Calculations with WC, run in SIESTA, can tell us at which biaxial strain in the (001) plane the density of BaS2 (C2/c) comes to 3.838 g/cm³, within a tolerance of 0.005 g/cm³. The calculations can only be carried out at a fixed set of settings, namely 0, +1, +2 and +3 %.

We begin at 0 %, which gives 3.909 g/cm³. The value so far is too high. Since stretching a crystal usually lowers its density, the next setting to try is +1 %, on the side this points to. It gives 3.871 g/cm³. A linear estimate from the last two runs puts the target near +1.9 %. The nearest setting we can use is +2 %, and it yields 3.835 g/cm³. With this, the target of 3.838 g/cm³ is met within the tolerance, and no further runs are needed.